**A target volume per atom among crystals that contain tantalum**

Using PET-OMat-S in UPET 0.3.1, we calculate the volume per atom of 8 crystals that contain tantalum one at a time until one lies within 0.200 Å³ of 10.741 Å³. The mean atomic mass of every candidate is already known and is listed below.

| candidate | structure | mean atomic mass (u) |
|---|---|---|
| TiTaMo2Si4 | Pmm2 | 66.63 |
| TiTaAl3Co | Amm2 | 61.45 |
| Ti2Ta2NbC5 | R3m | 61.06 |
| Ta4Al8Cu3Pt | Immm | 82.84 |
| Ta3Se4 | C2/m | 122.68 |
| TaMo5N6 | Cm | 62.06 |
| TaFe2 | P6_3/mmc | 97.55 |
| Ta2Mo2Si7Ge | Imm2 | 68.59 |

Within crystals that contain tantalum, earlier results show that the volume per atom is mostly larger when the mean atomic mass is higher. Candidates are chosen with this in mind. First we calculate Ta4Al8Cu3Pt: the volume per atom is 15.675 Å³. Since the value is above the target, the next choice is TiTaAl3Co, whose mean atomic mass is lower at 61.45 u. The result is 14.985 Å³. The value is too high. Ti2Ta2NbC5, with a lower mean atomic mass of 61.06 u, comes next and gives 10.879 Å³. This is the crystal the search was looking for.